A density of 3.3 g/cm³, within 0.4 g/cm³, was sought among 12 crystals of space group P3m1 by calculating one candidate at a time with PET-OMat-S in UPET.

Each candidate's mean atomic mass, known beforehand, is shown below.

| candidate | mean atomic mass (u) |
|---|---|
| Fe2Co5Pt3 | 99 |
| AgRhRu2 | 103 |
| TaNbMo | 123 |
| Ni7Pd2Sn3 | 82 |
| CoRhRu | 88 |
| Si4GeSn | 51 |
| Si3Ge | 39 |
| Co5Ni4Ag | 64 |
| NaMgGa2Ge2 | 55 |
| NiIrRu | 117 |
| Zn3TeS2 | 65 |
| Ga5InAs6 | 76 |

The selection was guided by earlier results for crystals of space group P3m1, in which a higher mean atomic mass is mostly accompanied by a higher density.

The search was begun with TaNbMo, for which 11.8 g/cm³ was obtained. Too high a result led to the choice of a crystal with a lower mean atomic mass, namely Co5Ni4Ag (64 u), which yielded 9.1 g/cm³. The target having been exceeded, Si3Ge was chosen for its lower mean atomic mass of 39 u. Its calculation gave 3.1 g/cm³. The result matches the target of 3.3 g/cm³, and the search among the crystals was ended.